Among 15 crystals of space group R-3, we look for one whose band gap equals 0.54 eV to within 0.10 eV. The band gap is calculated with PBE in Quantum ESPRESSO 7.5, one candidate after another. From earlier calculations we already know the formation energy of each candidate, as listed in the following table.

| candidate | formation energy (eV/atom) |
|---|---|
| AlInO3 | -2.2183 |
| BePdF6 | -1.8429 |
| CaPdBr6 | -0.9220 |
| La2HfPbO6 | -2.8787 |
| Y6MoO12 | -3.2704 |
| CdCoO3 | -0.9359 |
| Sc4Zr3O12 | -3.4223 |
| TiRuO3 | -1.8420 |
| Li2HgSi2O6 | -1.8426 |
| BaCo2As2O8 | -1.3782 |
| ZnSnO3 | -1.4801 |
| ZnSnCl6 | -0.9283 |
| AlGaSe3 | -0.5950 |
| MgCdC2O6 | -1.7197 |
| Li2TaSbO6 | -2.1486 |

Earlier results for crystals of space group R-3 show that those with a higher formation energy mostly have a smaller band gap, and this guides our choice among the candidates. We start with ZnSnCl6, whose band gap comes out as 1.72 eV. This is too high, so a crystal with a higher formation energy is chosen next: AlGaSe3, with a formation energy of -0.5950 eV/atom. It gives 0.00 eV. A straight line through the last two results puts the target at a formation energy of about -0.6996 eV/atom. Of the crystals left, CaPdBr6 comes nearest, with -0.9220 eV/atom, and it gives 0.71 eV. So the search comes to an end without finding the crystal. If the guiding rule holds, its formation energy ought to lie between -0.9220 eV/atom and -0.5950 eV/atom, and the results gathered so far agree with that, but no candidate we have not yet tried has a formation energy in this range. The closest value we obtained was 0.71 eV, for CaPdBr6.